The biaxial strain in the (010) plane is varied until the volume per atom of MnCoNi2 (Pmmm) comes to 10.70 Å³, within 0.01 Å³. The runs use PBEsol in VASP. A run can be set up at 0, +0.5, +1 and +1.5 %, but not at any other setting.

The first run, at 0 %, gives 10.65 Å³.

The current result is too low, and stretching a crystal usually gives it more volume. The search therefore continues with +0.5 %, which gives 10.70 Å³. That meets the target within the tolerance, so the search finishes with two runs.